Here we have 15 crystals that contain lead, and we want the one whose elastic constant C11 is 83.1 GPa, within 10.0 GPa. We'll compute elastic constant C11 candidate by candidate with MACE-MPA-0 in MACE 0.3.16.

Earlier calculations give us the mean nearest-neighbour distance for each candidate, listed here:

| candidate | mean nearest-neighbour distance (Å) |
|---|---|
| Sr2HfPbO6 (P4/mmm) | 2.2525 |
| Hf6GaPb (Pm-3) | 2.8145 |
| PbGeO3 (R32) | 2.0548 |
| HfNbPb2O6 (I4mm) | 2.1185 |
| CdPbO3 (cubic perovskite) | 2.2711 |
| HgPbS2 (P-4m2) | 2.6886 |
| Nb6GaPb (Pm-3) | 2.6671 |
| NbPbAsO6 (P312) | 1.9722 |
| Zn3PbTe4 (Pm-3m) | 3.0162 |
| HfSi2PbO8 (I-4m2) | 1.7420 |
| Mg4PbSb2P2 (P4/mmm) | 2.6908 |
| HfPbO3 (P4/mbm) | 2.2132 |
| LaNbAlPbO6 (F-43m) | 2.1033 |
| CdPbTe2 (R-3m) | 3.1282 |
| LiSiPb (P6_3/mmc) | 2.9276 |

So to pick the next candidate, we lean on what earlier results show for crystals that contain lead: those with a larger mean nearest-neighbour distance mostly have a lower elastic constant C11. We start with Sr2HfPbO6, and its elastic constant C11 comes out at 235.2 GPa. Too high. Next is Zn3PbTe4, whose mean nearest-neighbour distance is larger at 3.0162 Å, and it gives 76.2 GPa. So this is the crystal we were looking for.